Using MACE-MPA-0 in MACE, the maximum zone-centre phonon frequency without LO shift was computed candidate by candidate to find, among 16 crystals that contain barium, one at 774.42 cm⁻¹ within 20.00 cm⁻¹.

The following table lists the candidates together with their bulk modulus, taken from earlier calculations.

```
candidate	bulk modulus (GPa)
Ba2SrZr3O9 (Pmm2)	145.31
KBaFe4As4 (C2/m)	93.77
KBa2Ta3O9 (P-3m1)	166.83
Ba2TiRuO6 (Amm2)	133.94
BaGeO3 (R-3m)	102.33
Ba2RuBiO6 (Fm-3m)	123.99
BaMnS3 (P6_3/mmc)	45.94
BaAl2PbO6 (P4/mmm)	129.95
BaSrHf2O6 (Pmm2)	160.14
Ba2AlRuO6 (Fm-3m)	147.85
BaHfAl2O6 (P2_1/m)	70.63
Ba2Mg (I4/mcm)	9.72
Ba2ZrSnO6 (Fm-3m)	140.72
BaTiAl2O6 (P4/mmm)	171.13
Ba2TaAsO6 (P4/mmm)	116.92
BaEuAl8 (Cmmm)	55.93
```

The selection relied on a trend observed earlier for crystals that contain barium: where the bulk modulus was higher, the maximum zone-centre phonon frequency without LO shift was mostly higher as well.

The calculation for BaTiAl2O6, the first candidate, yielded 895.38 cm⁻¹.

Since the value exceeded the target, the next candidate was chosen with a lower bulk modulus. The calculation for Ba2SrZr3O9 (145.31 GPa) yielded 765.46 cm⁻¹.

The search among crystals ended here, as this candidate matched the target within the tolerance.